The task is to find the biaxial strain in the (0001) plane at which Bi3Sb5 (R3m) has a mean nearest-neighbour distance of 2.9682 Å, within 0.0010 Å. Calculations with MACE-MPA-0+D3(BJ), run in MACE 0.3.16, provide the answer. The available runs cover -1.5, -0.75, 0, +0.75 and +1.5 % and nothing in between.

A first run at 0 % returns 2.9546 Å.

The value so far is too low. Since stretching a crystal usually moves its atoms apart, the next setting to try is +1.5 %, which gives 2.9676 Å.

This result falls inside the tolerance, and the search stops here.